# Determination of the biaxial strain in its plane that sets the electron affinity of ZrBrN (single layer)

Target: an electron affinity of 4.730 eV for ZrBrN (single layer), within 0.010 eV. Variable: biaxial strain in its plane. Method: RPBE in VASP 6.6.1. The settings at which a run can be performed are -2, -1, 0, +1 and +2 %, and no intermediate values are available.

Run 1 is made at 0 %. Result: 4.649 eV.

Too low. A second run at -1 % is needed to see which way the value moves. It gives 4.593 eV.

By a linear estimate through the last two points, the target lies at about +1.4 %. The next run uses +1 % and yields 4.694 eV.

A straight line through the two latest results gives about +1.7 %. The nearest setting that can be used is +2 %. It gives 4.730 eV.

This is within the tolerance of the target, and the search stops after four runs.